This report tracks a search for the biaxial strain in the (001) plane that brings the band gap of TiSnPb2O6 (P4mm) to 1.59 eV within 0.01 eV, using LDA in CP2K. Before these calculations, all structures had been relaxed with PBEsol. Calculations can be run at -1, 0, +1 and +2 % and at no other settings.

Starting at +2 % gives 1.65 eV. Result of the first run: too high, at the end of the range of settings. The search therefore continues on the one remaining side, with 0 %, which gives 1.59 eV. That lies within tolerance of the target of 1.59 eV. The search ends after two runs.